At what share of Se replaced by Te does the mean nearest-neighbour distance of CdSe (wurtzite) reach 2.61 Å, within 0.01 Å? We answer this with bond-order calculations in LAMMPS. Only 0, 25, 50, 75 and 100 % can be used as settings for the runs.

A first calculation at 25 % yields 2.64 Å.
The value is above the target. With only one point the direction is unclear, so a second run at 50 % was made, giving 2.67 Å.
This went in the wrong direction. Turning to the other side, the run at 0 % gives 2.62 Å.
That is close enough: 2.62 Å at 0 %, against a target of 2.61 Å.